## Selection of crystals of space group Imm2 that contain phosphorus by maximum zone-centre phonon frequency without LO shift

This memo describes a search among 15 crystals of space group Imm2 that contain phosphorus for one with a maximum zone-centre phonon frequency without LO shift of 361.37 cm⁻¹, within 10.00 cm⁻¹. Candidates are calculated one by one with PET-OMat-S in UPET 0.3.1. Values of the bulk modulus from earlier calculations are available for all candidates and are tabulated below.

```
candidate	bulk modulus (GPa)
Al2In3Sb3P2	49
GaIn4Bi2P3	44
Al2GaIn2P5	71
AlIn2SbP2	54
AlGa2AsP2	72
Al3PN2	137
TaVP2	177
Ga7As2P3N2	84
In7As2P5	55
Ga3As2P	64
B7As2P3N2	170
Al3As2P	72
GaIn4Sb2P3	49
Ga2SbAsP2	43
Ga5P4N	83
```

The selection relies on a trend seen in earlier results for crystals of space group Imm2 that contain phosphorus: those with a higher bulk modulus mostly have a higher maximum zone-centre phonon frequency without LO shift.

A first calculation, for Ga5P4N, gives 543.78 cm⁻¹. To lower the result, the next crystal has a lower bulk modulus: Ga2SbAsP2, at 43 GPa. Its calculation gives 359.41 cm⁻¹. This is the crystal that was sought, and the search ends.